## A crystal with a given effective hole mass among crystals that contain cadmium

Goal: an effective hole mass of 0.264 mₑ ± 0.020 mₑ among 9 crystals that contain cadmium. Candidates are calculated one by one (PBEsol+D3, SIESTA). The geometries come from an earlier relaxation with PBEsol.

The table lists the band gap of every candidate, as known from earlier calculations.

```
candidate    structure  band gap (eV)
Zn6Cd2SeS7        P3m1           1.42
Mg2ZnCdO4           Pm           1.18
In2CdSe4           I-4           0.95
Ga2CdSe4           I-4           1.49
Cd7HgS8             Cm           1.07
MgCdHgTe3         P3m1           0.56
MgZn2Cd3Te6       P3m1           1.00
MgCdHgSe3         P3m1           0.38
Cd7HgSe8            Cm           0.50
```

Guide: for crystals that contain cadmium, earlier results show a larger effective hole mass mostly where the band gap is larger.

Zn6Cd2SeS7 comes first and yields 0.544 mₑ. The result is too high. In2CdSe4, with the smaller band gap of 0.95 eV, follows and gives 0.234 mₑ. Linear estimate from the last two results: band gap about 1.00 eV. Closest remaining: MgZn2Cd3Te6 at 1.00 eV, result 0.266 mₑ. This crystal is therefore the answer, found after three runs.